Question: which strain along [0001] under uniaxial stress brings the volume per atom of Zr4Hf2B5C (P3m1) to 13.789 Å³, within 0.009 Å³? We use PBEsol calculations in GPAW to find out. Only the settings -3, -2, -1 and 0 % can be used for the runs.

Run 1 is at −2 %. We get 13.768 Å³. The current value is too low. Because stretching a crystal usually gives it more volume, the next setting is 0 %. This run gives 13.862 Å³. The target lies between the results at −2 % and 0 %. So we try −1 %, which lies between them. The result is 13.815 Å³. The closest result is 13.768 Å³, from −2 %. It is still outside the tolerance. The target 13.789 Å³ lies between the results for the neighbours −2 % and −1 %. A straight line between these results crosses the target at about −1.6 %.